### Matching a prescribed bulk modulus within a set of crystals that contain silicon

Using UPET with PET-MAD-S 1.6, bulk modulus is calculated candidate by candidate to find which of 11 crystals that contain silicon reaches 77.29 GPa within 6.00 GPa.

Earlier calculations give the volume per atom of each candidate, as listed below.

```
candidate,structure,volume per atom (Å³)
ZnSiO3,R-3,8.948
Pd6Pt2Si7Ge,Pm,14.986
BeSiN2,Pca2_1,8.525
TaSi8SnC10,R3m,11.293
TiMoSi2,Pmmm,14.188
Si3Ge,Fmm2,21.927
Al4SiC2,R3m,13.693
HfW3Si6Ge2,Cm,14.336
WSiGe2O8,Immm,9.484
SiGe5,P-3m1,22.407
Si4GePb,Imm2,23.653
```

Among crystals that contain silicon, a larger volume per atom has mostly gone with a lower bulk modulus in earlier results. The choice of candidates follows this trend.

Starting with Al4SiC2 yields 102.99 GPa. Since the value is too high, Pd6Pt2Si7Ge is tried next, having a larger volume per atom of 14.986 Å³. It yields 153.03 GPa. Against expectation, Pd6Pt2Si7Ge moves the result away from the target, so more than volume per atom is at work. The search proceeds. A larger volume per atom is needed, and Si3Ge (21.927 Å³) is calculated next, returning 77.11 GPa. Since this agrees with the target of 77.29 GPa, the search ends with this crystal.